We look among 13 crystals that contain nitrogen for one with a minimum direct gap of 4.624 eV, within 0.100 eV. The minimum direct gap is calculated for one candidate at a time, with PBE in VASP. Earlier calculations provide the following values of mean nearest-neighbour distance.

```
candidate          mean nearest-neighbour distance (Å)
HfSn2N4 (Pm)                                    2.0552
Al3BN4 (Cmc2_1)                                 1.7393
Al2PN (P-4m2)                                   2.0737
Sc3Al4InN8 (R-3m)                               2.1220
Sr2LaTaN4 (C2/m)                                2.3041
MgCN2 (R-3m)                                    1.4788
SiGe5N8 (F-43m)                                 1.8992
YScGaN3 (Pm)                                    2.1816
Al2GaIn3N6 (P3m1)                               1.9961
YSc2In2N5 (C2/m)                                2.2877
ScGaN2 (Pmc2_1)                                 2.0030
Sc4AlIn2N7 (Imm2)                               2.2124
YAlInN3 (Cm)                                    2.0372
```

The choice follows a trend from earlier results for crystals that contain nitrogen: where the mean nearest-neighbour distance is larger, the minimum direct gap is mostly smaller. The first candidate is YSc2In2N5. Its minimum direct gap comes out at 1.508 eV. Below the target, the search moves to a smaller mean nearest-neighbour distance and takes Al3BN4 (1.7393 Å). This gives 3.894 eV. A straight line gives about 1.5715 Å for the mean nearest-neighbour distance. Among the remaining crystals, MgCN2 (1.4788 Å) is nearest. The result is 4.638 eV. It meets the target within the tolerance. The search ends after three runs.